Task: among 11 crystals of space group Cm, find one with a minimum optical phonon frequency of 108.0 cm⁻¹ ± 3.0 cm⁻¹. Each candidate is calculated separately with PET-MAD-S 1.6 in UPET 0.3.1. Previous calculations provide the bulk modulus for each candidate, shown in the table.

<table>
<tr><th>candidate</th><th>bulk modulus (GPa)</th></tr>
<tr><td>GaIn5Sb6</td><td>44</td></tr>
<tr><td>GaIn4BN6</td><td>176</td></tr>
<tr><td>Mg2Hg2TeSe3</td><td>43</td></tr>
<tr><td>Si5Pb3</td><td>49</td></tr>
<tr><td>Al2WSnO8</td><td>173</td></tr>
<tr><td>Al3GaIn2P6</td><td>75</td></tr>
<tr><td>Zn3Hg5Se4S4</td><td>55</td></tr>
<tr><td>SiSnPb</td><td>46</td></tr>
<tr><td>Al8GaInP10</td><td>78</td></tr>
<tr><td>Ge5Sn7</td><td>48</td></tr>
<tr><td>Si3Ge5C2</td><td>106</td></tr>
</table>

The bulk modulus serves as a guide here, since earlier results for crystals of space group Cm show that a higher bulk modulus mostly comes with a higher minimum optical phonon frequency. SiSnPb comes first and gives 33.2 cm⁻¹. Since that is too low, GaIn4BN6, with a higher bulk modulus of 176 GPa, is next. Result: 107.1 cm⁻¹. This crystal is the one sought, and the search ends here.